## Selecting among crystals of space group F-43m by their maximum zone-centre phonon frequency without LO shift

Using PET-MAD-S 1.6 in UPET 0.3.1, we went through 12 crystals of space group F-43m one candidate at a time, looking for one with a maximum zone-centre phonon frequency without LO shift of 329 cm⁻¹, within 7 cm⁻¹.

For reference, the table below lists the mean nearest-neighbour distance of each candidate, taken from earlier calculations.

```
candidate	mean nearest-neighbour distance (Å)
LiLu4AlSe8	2.549
AlCu2Ag	2.603
AlCd2Ag	2.923
Zn2AlPd	2.640
Cu4AgSn	2.610
Li2GaAu	2.676
CaLaCd4	3.163
BaLaCd4	3.237
CaLiTl2	3.204
Ta4InTe4Se4	2.605
Sc2AuSn	3.007
SrLaCd4	3.203
```

We are guided by earlier results for crystals of space group F-43m, in which a larger mean nearest-neighbour distance mostly came with a lower maximum zone-centre phonon frequency without LO shift. First in line is Cu4AgSn. Its maximum zone-centre phonon frequency without LO shift is 308 cm⁻¹. To bring the result up, we pick a crystal with a smaller mean nearest-neighbour distance, namely LiLu4AlSe8 (2.549 Å), and obtain 328 cm⁻¹. This is within the tolerance of the target value, so this crystal is the one we were looking for, found after two runs.